## Pressure required for a target volume per atom in CdCu2SnO4 (P-3m1)

This memo describes a search for the pressure at which CdCu2SnO4 (P-3m1) has a volume per atom of 13.18 Å³, within 0.10 Å³. Each run is a calculation with PBEsol in the unnamed code. The available settings are limited to 0, 5, 10, 15 and 20 GPa, and no runs are possible between or beyond them.

Starting at 0 GPa, the calculation gives 14.39 Å³.

The value so far is too high. Since pressure lowers the volume per atom, the next run moves to 5 GPa, which gives 13.72 Å³.

From the last two runs, a linear estimate places the target near 9.0 GPa. The run at 10 GPa, the nearest available setting, gives 13.19 Å³.

That is within the accepted range of the target, so the search finishes here.